I want to find which of 11 crystals of space group Pm that contain sulfur has a minimum direct gap of 3.3 eV, within 0.1 eV. I calculate the minimum direct gap one candidate at a time with HSE06@PBE in GPAW 26.7.0. Before these calculations I relaxed the structures with PBE. Below are the candidates with their known mean atomic mass.

| candidate | mean atomic mass (u) |
|---|---|
| MgCd3SeS3 | 67.1 |
| Ge3SnTe2SeS | 87.9 |
| ZnCd3Se2S2 | 78.1 |
| BaZn4Pb7S12 | 93.1 |
| Zn4TeSe2S | 72.4 |
| Ga2In2SeS3 | 68.0 |
| GaTlTeS | 108.4 |
| Ga2Tl2SeS3 | 90.4 |
| ZnCd5Se5S | 87.9 |
| Mg3Zn4CdS8 | 44.0 |
| Zn2Cd2SeS3 | 66.3 |

I rely on a trend seen in earlier results for crystals of space group Pm that contain sulfur: those with a higher mean atomic mass mostly have a smaller minimum direct gap. The first run, on MgCd3SeS3, gives 2.1 eV. Too low, so I move to a lower mean atomic mass and pick Mg3Zn4CdS8 (44.0 u). The result is 3.2 eV. That matches the target of 3.3 eV, so the search ends here after two runs.